# Searching elemental crystals for a target c-axis phonon-limited resistivity at 300 K

One candidate at a time, PBEsol calculations in ABINIT give the c-axis phonon-limited resistivity at 300 K of 9 elemental crystals, until one reaches 10.4 μΩ cm within 2.0 μΩ cm.

Previous calculations supply the following values of Drude plasma energy:

```
candidate  Drude plasma energy (eV)
Ti                             3.93
Sc                             3.94
Li                             6.52
Hf                             4.25
Ca                             3.19
Zr                             4.14
Al                            12.78
Os                             8.59
Re                             7.75
```

Among elemental crystals, a higher Drude plasma energy has mostly gone with a lower c-axis phonon-limited resistivity at 300 K in earlier results, and the search uses this.

Starting with Al, we obtain a c-axis phonon-limited resistivity at 300 K of 2.4 μΩ cm. The result is below the target. We turn to Os, whose Drude plasma energy is lower at 8.59 eV, and obtain 5.3 μΩ cm. The last value is too low. A lower Drude plasma energy points to Re, at 7.75 eV, which gives 9.4 μΩ cm. Its value matches the target of 10.4 μΩ cm within the tolerance, so this is the crystal the search looked for.